Target for this search: a mean nearest-neighbour distance of 2.3167 Å, within 0.0100 Å, among 14 crystals that contain sulfur. Candidates are calculated in turn with r2SCAN+D3(BJ)+SOC in the unnamed plane-wave code.

The table gives the known mean atomic mass of every candidate.

```
candidate	mean atomic mass (u)
Ga4TeSeS2 (P3m1)	69
Cd4Se3S (R3m)	90
WMoS4 (P-3m1)	68
AlTlCu2SeS3 (P1)	67
CdCu2SnSeS3 (Cm)	67
Bi2SO2 (Pnnm)	96
WS2 (R3m)	83
ScSiS3 (P-31m)	34
CdCu2SnSe3S (Cm)	78
Hf2Se3S (P3m1)	104
Nb5W3Se8S8 (P1)	79
AlInCu2SeS3 (P1)	56
Cu3SbS4 (I-42m)	55
Cu2HgGeS4 (I-42m)	66
```

Earlier results for crystals that contain sulfur show that those with a higher mean atomic mass mostly have a larger mean nearest-neighbour distance. This guides the choice among the candidates. Starting with Ga4TeSeS2, the calculation gives 2.4283 Å. Since the result is above the target, Cu3SbS4 is chosen next for its lower mean atomic mass of 55 u. Its result is 2.2924 Å. Next, AlInCu2SeS3 is chosen, since its mean atomic mass of 56 u lies nearest to the 58 u given by a straight line through the last two results. It gives 2.3111 Å. This crystal is the one that was looked for, and the search ends here.